# Matching a required density within a set of crystals of two elements

Calculations with PBE in SIESTA were run on one candidate at a time to find which of 11 crystals of two elements had a density of 7.6 g/cm³, within 0.4 g/cm³.

The candidates and their known mean atomic mass were as follows.

| candidate | structure | mean atomic mass (u) |
|---|---|---|
| Co3W | Cu3Au type | 90.2 |
| Na3P | P6_3/mmc | 25.0 |
| LuAu | CsCl type | 186.0 |
| Ni5Pt | P2/m | 81.4 |
| Zr3Si2 | P4/mbm | 66.0 |
| Pd4Se | P-42_1c | 100.9 |
| Au3Pd | Cu3Au type | 174.3 |
| LuB2 | P6/mmm | 65.5 |
| Nb6C5 | C2/m | 56.1 |
| SnS | rock salt | 75.4 |
| YPt3 | Cu3Au type | 168.5 |

For crystals of two elements, earlier results indicated that density mostly rose with mean atomic mass, with a higher mean atomic mass giving a higher density. Candidates were chosen accordingly.

LuB2 was calculated first and gave 9.7 g/cm³.

To bring the value down toward the target, Nb6C5 was taken next for its lower mean atomic mass of 56.1 u. The result was 7.6 g/cm³.

This crystal was within the tolerance of the target, and the search ended after two runs.